Using MACE with MACE-MPA-0, runs for BaNi2As2 (I4/mmm) at different values of biaxial strain in the (001) plane are made until the mean nearest-neighbour distance comes within 0.0010 Å of 2.5960 Å. Runs can be done at 0, +0.75, +1.5 and +2.25 % only.

At +1.5 %, the first calculation returns 2.5885 Å. Result too low at this point. It is known that stretching a crystal usually moves its atoms apart. Following that, +2.25 % was tried and gave 2.5961 Å. Close enough to 2.5960 Å. Done after two runs.